The maximum zone-centre phonon frequency without LO shift is calculated with rVV10 in Quantum ESPRESSO for one candidate at a time, until one of 16 crystals that contain sulfur gives 71 cm⁻¹ within 10 cm⁻¹. For each candidate, the mean nearest-neighbour distance from previous calculations is shown in the table below.

| candidate | structure | mean nearest-neighbour distance (Å) |
|---|---|---|
| Ge2SeS | Pmn2_1 | 2.5417 |
| Pb2SeS | P4/nmm | 3.0181 |
| PbS | rock salt | 3.0030 |
| GeSb2S4 | R3m | 2.6918 |
| WS2 | P6_3/mmc | 2.4405 |
| WS2 | R3m | 2.4402 |
| AlS | P6_3/mmc | 2.3413 |
| MoS2 | P6_3/mmc | 2.4355 |
| CS2 | rutile | 1.5648 |
| TiS2 | P6_3/mmc | 2.4637 |
| ZrS3 | P2_1/m | 2.3711 |
| In4TeSeS2 | P3m1 | 2.6881 |
| WMoS4 | P-6m2 | 2.4377 |
| NaNbS2 | P6_3/mmc | 2.6024 |
| WMoTe3S | P3m1 | 2.6710 |
| Al4TeSeS2 | P3m1 | 2.4720 |

Among crystals that contain sulfur, a larger mean nearest-neighbour distance has mostly been found together with a lower maximum zone-centre phonon frequency without LO shift in earlier calculations, and the search is guided accordingly.

First, WMoTe3S is calculated. Its maximum zone-centre phonon frequency without LO shift is 375 cm⁻¹.

Too high. A larger mean nearest-neighbour distance is chosen next, that of PbS (3.0030 Å), which yields 69 cm⁻¹.

This matches 71 cm⁻¹ within the tolerance, so the search is concluded with this crystal.